The task was to determine the pressure that brings the volume per atom of HfB2 (P6/mmm) to 9.48 Å³ within 0.02 Å³. I used PBEsol in the unnamed plane-wave code for this. Runs are possible only at the following settings: 0, 2.5, 5, 7.5 and 10 GPa.

A first run at 0 GPa gave a value of 9.73 Å³. It is known that pressure lowers the volume per atom. As the value was too high, the next run used 2.5 GPa, and the result was 9.64 Å³.

On a straight line through the two latest runs, the target falls at about 6.9 GPa. The run at 7.5 GPa, the closest available, gave 9.47 Å³. As this is within the tolerance, no further runs were needed. The search took three runs in total.